For 11 crystals that contain beryllium, the volume per atom is computed one by one with PBE using VASP, until a value of 13.1 Å³ within 0.3 Å³ is found. Each candidate is listed with its mean atomic mass, which is known beforehand.

```
candidate           mean atomic mass (u)
Zn2BeS2O (P6/mmm)                     37
BeSnAs4 (F-43m)                       71
ZnBe4Te (P-6m2)                       38
Be2S3 (R-3c)                          23
ZnBe3Se (Pm-3m)                       34
BeP3 (Cu3Au type)                     25
PrBe3Si (P1)                          39
VBe3 (Cu3Au type)                     19
BeN (R3m)                             12
V2Be (P6_3/mmc)                       37
Be3Se2O (P6_3/mmc)                    33
```

Among crystals that contain beryllium, those with a higher mean atomic mass have mostly been found to have a larger volume per atom as well. The choice is guided accordingly.

A first calculation is made for BeN, giving 7.6 Å³. Too low a value calls for a higher mean atomic mass, and ZnBe3Se, with 34 u, is calculated next, yielding 15.2 Å³. A straight line through the last two results puts the target at a mean atomic mass of about 28 u. Of the remaining candidates, BeP3 comes nearest (25 u) and gives 13.2 Å³. The crystal looked for is thus identified, its result matching the target of 13.1 Å³.